The aim was to find which of 15 crystals of space group F-43m had a density of 2.45 g/cm³, within 0.30 g/cm³. The density was calculated for one candidate at a time with optB88-vdW in CP2K.

Each candidate's mean atomic mass was available in advance and is tabulated here.

| candidate | mean atomic mass (u) |
|---|---|
| MgGaAgPt | 99.24 |
| Li2GaAu | 70.14 |
| TaNb5 | 107.58 |
| TiAlIrW | 112.73 |
| BaCaZrHfO6 | 54.31 |
| CsKNaYCl6 | 49.66 |
| Al5CuSe8 | 59.30 |
| In2AsP | 83.88 |
| KNbCl6 | 43.09 |
| CsNaYTlCl6 | 66.19 |
| In5CuSe8 | 90.67 |
| Li2GaPt | 69.67 |
| Ga5CuSe8 | 74.57 |
| ReTeS | 115.29 |
| TiAlCuW | 80.56 |

The search drew on earlier results for crystals of space group F-43m, in which a higher mean atomic mass mostly coincided with a higher density.

The search began with Ga5CuSe8, which gave 5.42 g/cm³.

The result lay above the target. The next candidate, CsKNaYCl6, had a lower mean atomic mass (49.66 u) and gave 2.74 g/cm³.

The match was found here, after two runs.